Finding the thickness of a hydrogen-capped film with (001) faces at which Ge (diamond) reaches a target minimum direct gap

Which thickness of a hydrogen-capped film with (001) faces gives Ge (diamond) a minimum direct gap of 2.17 eV? We accept results within 0.05 eV. The calculations use PySCF with PBE. The available settings are 4.3, 5.8, 7.2 and 8.6 Å. Runs at any other setting are not possible.

We start at 8.6 Å. The result is 1.14 eV. The first setting lies at the end of the range. Its value is too low. So the search continues on the one side that is left, with 5.8 Å. This gives 1.82 eV.

Still not there. We continue in the same direction to 4.3 Å, which gives 2.17 eV. It is within the tolerance. So three runs were enough to reach the target.

The table below lists all runs in the order they were made.

```
thickness (Å)  minimum direct gap (eV)
8.6                               1.14
5.8                               1.82
4.3                               2.17
```